This record follows a search through 11 films that contain germanium for a band gap of 3.9 eV, within 0.2 eV. Each candidate is calculated in turn with HSE06, using the unnamed code. The table below lists the mean nearest-neighbour distance of each candidate, taken from earlier calculations.

| candidate | crystal structure | film | mean nearest-neighbour distance (Å) |
|---|---|---|---|
| MgGeO3(10-11) | R-3 | 16.4 Å | 1.87 |
| GeSn4Te5(100) | I4 | 4.9 Å | 2.82 |
| Cu2GeSe2S(100) | Cmc2_1 | 11.5 Å | 2.29 |
| MgAg2GeTe4(100) | I-42m | 12.7 Å | 2.64 |
| In2GeTe(110) | I-42d | 4.5 Å | 2.68 |
| ZrGe2O6(11-20) | P-31m | 9.8 Å | 1.86 |
| HfGeO4(101) | I4_1/a | 13.2 Å | 1.81 |
| ZnGeO3(100) | Pnma | 5.1 Å | 1.85 |
| SrCoGe2O6(001) | C2/c | 7.9 Å | 1.83 |
| K2Ge2Pb2O7(10-10) | P-3 | 15.0 Å | 1.96 |
| Ca2Ge3O8(110) | C2/m | 10.3 Å | 1.87 |

Earlier results for films that contain germanium show that those with a larger mean nearest-neighbour distance mostly have a smaller band gap. This guides the choice of the next candidate. The first candidate is Cu2GeSe2S(100), whose band gap comes out at 1.5 eV. The value lies below the target. The next candidate, HfGeO4(101), has a smaller mean nearest-neighbour distance of 1.81 Å and yields 5.1 eV. A straight line through the two latest results meets the target at a mean nearest-neighbour distance of about 1.97 Å, so the next candidate is K2Ge2Pb2O7(10-10), at 1.96 Å. It yields 3.8 eV. This crystal meets the target of 3.9 eV, and the search stops after three runs.